### Search among crystals of three elements for a given band gap

Task: among 11 crystals of three elements, find one with a band gap of 3.27 eV ± 0.20 eV. Candidates are calculated one by one with HSE06 in VASP 6.6.1. Geometries: relaxed earlier with LDA. For every candidate the mean atomic mass is known beforehand. It is given below.

| candidate | mean atomic mass (u) |
|---|---|
| Ca2Pt3O8 (R-3m) | 61.03 |
| Al2SbAs (R3m) | 62.66 |
| Hg2TeSe (P3m1) | 151.94 |
| In4PN3 (P-43m) | 66.53 |
| In2AsP (P-4m2) | 83.88 |
| Na2PdC2 (P-3m1) | 35.28 |
| Hf3TiO8 (Immm) | 59.28 |
| HfSi7C8 (P3m1) | 29.45 |
| InTlSe2 (I4/mcm) | 119.29 |
| BaZrO3 (cubic perovskite) | 55.31 |
| BiSbO4 (Cmcm) | 65.79 |

Earlier results for crystals of three elements show that those with a higher mean atomic mass mostly have a smaller band gap. This trend, which holds for crystals of three elements, was used to guide the choice. The first candidate is BaZrO3. Its band gap comes out as 4.75 eV. Above target, hence a candidate with a higher mean atomic mass: In2AsP (mean atomic mass 83.88 u) gives 1.15 eV. The target corresponds, by a straight line through the two latest results, to a mean atomic mass of about 67.06 u. In4PN3 is closest at 66.53 u. It gives 0.00 eV. In4PN3 does not follow the rule of thumb: its result moved away from the target. Factors besides the mean atomic mass matter. Search continued. Since the result is too low, Hf3TiO8 follows, its mean atomic mass being lower at 59.28 u. It gives 4.30 eV. This is too high, so a crystal with a higher mean atomic mass is taken next: BiSbO4, with 65.79 u. It gives 3.31 eV. This result meets the target of 3.27 eV, so the crystal sought has been found, after five runs.